The task is to find, among 9 crystals of space group Imm2, a crystal whose effective electron mass is 0.18 mₑ within 0.03 mₑ. The calculations use LDA in SIESTA 5.4.2. They are done one candidate at a time. Before these calculations, all structures had been relaxed with PBEsol.

The band gap of every candidate is known from earlier calculations. Here they are.

\begin{tabular}{lr}
\hline
candidate & band gap (eV) \\
\hline
AlGaInAs3 & 0.4 \\
Si3Ge3N8 & 2.0 \\
YScInN3 & 1.1 \\
Sc2Al2GaN5 & 2.5 \\
YScGaN3 & 0.8 \\
Mg6Zn2Te7Se & 0.4 \\
Ga2In3AsP4 & 0.5 \\
Hf3Si3N8 & 1.4 \\
MgZn2Cd2Te5 & 1.1 \\
\hline
\end{tabular}

Earlier results for crystals of space group Imm2 show a trend. Those with a larger band gap mostly have a larger effective electron mass. We use this to guide the choice.

We start with YScGaN3. The result is 0.34 mₑ.

Too high. The next choice is AlGaInAs3, whose band gap is smaller, at 0.4 eV. Its result is 0.03 mₑ.

The linear estimate from the last two results is a band gap of about 0.6 eV. Among the remaining candidates, Ga2In3AsP4 is nearest, with 0.5 eV. The result is 0.05 mₑ.

The search ends here without a match. From the results so far and the rule that guided the search, the wanted crystal should have a band gap between 0.5 eV and 0.8 eV. None of the untried candidates has a band gap in that range. The closest result was that of Ga2In3AsP4, at 0.05 mₑ.